So for Si3GeO8 (C2/m), we're looking for the biaxial strain in the (001) plane where the mean nearest-neighbour distance comes out at 1.763 Å, within 0.001 Å. The runs are PBEsol, done in Quantum ESPRESSO. Runs are possible at -2.4, -1.6, -0.8 and 0 %. That's the full list.

At 0 %, the result is 1.778 Å. That's our starting point. Our value is too high. Because stretching a crystal usually moves its atoms apart, the next step is -0.8 %. It gives 1.770 Å. The straight line through the last two results reaches the target near -1.50 %. So next is -1.6 %, the closest we have. That gives 1.763 Å. This one is within the tolerance. So we are finished. It took three runs.